At which strain along [0001] under uniaxial stress does the transverse strain of TaNbCN (P3m1) reach -0.23 %, within 0.04 %? PBEsol calculations in GPAW answer this. The answer is limited to the computed settings, which are -2.4, -1.2, +1.2 and +2.4 %.

First run: +2.4 %, giving -0.38 %. The current result is too low, and a crystal that is stretched in one direction usually shrinks across it. The search therefore moves to -1.2 %. This gives 0.20 %. A linear estimate through the last two points gives about +1.5 %, so the next run is at +1.2 %. It yields -0.20 %. This meets the target: at +1.2 % the result is -0.20 %, after three runs.